# Search among crystals that contain molybdenum for a given minimum direct gap

Which of 9 crystals that contain molybdenum has a minimum direct gap of 1.401 eV, within 0.020 eV? We calculate the minimum direct gap for one candidate at a time with rSCAN in VASP. Before these calculations, all structures had been relaxed with PBE+D3(BJ). Candidates and their known mean atomic mass:

```
candidate   structure  mean atomic mass (u)
W3MoTe4Se4         Cm                122.81
Mo2TeSe3         P3m1                 92.74
WMoSe4          P-3m1                 99.28
WMoTe2Se2        Imm2                115.49
Mo2Se3S          P3m1                 76.81
Mo4Se7S            Cm                 80.72
WMo3S8           Imm2                 60.68
Mo2TeS3          P3m1                 69.28
Mo2SeS3          P3m1                 61.18
```

The choice follows a trend seen in earlier results for crystals that contain molybdenum. When the mean atomic mass is higher, the minimum direct gap is mostly smaller. The search begins with Mo2Se3S, which gives 1.280 eV. This is too low. So a crystal with a lower mean atomic mass is next: Mo2SeS3, with 61.18 u. It gives 1.408 eV. Mo2SeS3 meets the target of 1.401 eV, with 1.408 eV. The search took two runs.